Finding the biaxial strain in the (0001) plane that gives C (R-3m) a chosen maximum zone-centre phonon frequency without LO shift

The biaxial strain in the (0001) plane is varied for C (R-3m). The aim is a maximum zone-centre phonon frequency without LO shift of 1423.58 cm⁻¹, with a tolerance of 10.00 cm⁻¹. Tblite computes each run with GFN1-xTB. Only the following settings can be computed: -1.6, -0.8, 0, +0.8 and +1.6 %.

First run: at 0 %, the value is 1503.88 cm⁻¹. The result exceeds the target. We need a second point to see the trend. At +0.8 %, the value is 1453.83 cm⁻¹. A linear estimate puts the target at about +1.28 %. The closest setting we can use is +1.6 %. This yields 1405.04 cm⁻¹. Setting +0.8 % and setting +1.6 % sit next to each other. Their results enclose 1423.58 cm⁻¹. Neither is within the tolerance. We report +1.6 %, which gives 1405.04 cm⁻¹. The target would be reached at about +1.30 % by linear interpolation.

The table lists every run described above, in the order in which it was made.

```
strain (%)	max. phonon at Γ, no LO shift (cm⁻¹)
0	1503.88
0.8	1453.83
1.6	1405.04
```